Setting the density of MgSnN2 (R3m) by strain along [0001] under uniaxial stress

This search determines the strain along [0001] under uniaxial stress that brings the density of MgSnN2 (R3m) to 4.837 g/cm³ (tolerance 0.005 g/cm³). Each run is a PBE calculation in Quantum ESPRESSO. Runs are available only at 0, +1, +2 and +3 %.

The search starts at 0 %, where the value is 4.902 g/cm³. The current value is too high, and stretching a crystal usually lowers its density. This points to +2 % as the next setting. It gives 4.838 g/cm³. The result matches the target of 4.837 g/cm³ within the tolerance, so the search stops after two runs.